Selection of a crystal by volume per atom from crystals that contain indium

To find which of 13 crystals that contain indium reaches a volume per atom of 25.46 Å³ to within 0.60 Å³, candidates were calculated in turn using MS2 as implemented in GPAW. The candidates are listed below together with their known mean atomic masses.

| candidate | mean atomic mass (u) |
|---|---|
| In2Au (antifluorite) | 142.2 |
| CuInS2 (P-4m2) | 60.6 |
| GaInN2 (P3m1) | 53.1 |
| ScInN2 (P-4m2) | 46.9 |
| InN (WC type) | 64.4 |
| GaInSbAs (Pm) | 95.3 |
| InBi (zinc blende) | 161.9 |
| In2CdS4 (spinel) | 67.2 |
| GaInAs2 (P3m1) | 83.6 |
| ScAl2InN4 (P4mm) | 33.7 |
| InP (zinc blende) | 72.9 |
| GaInN2 (P-4m2) | 53.1 |
| InN (rock salt) | 64.4 |

The choice was guided by earlier results for crystals that contain indium, in which a higher mean atomic mass usually accompanied a larger volume per atom.

For CuInS2, the first crystal calculated, the volume per atom is 21.25 Å³.

Since the value falls short of the target, the next candidate is GaInAs2, whose mean atomic mass is higher at 83.6 u. Its result is 25.56 Å³.

This crystal is therefore the one that was sought, and the search ended there.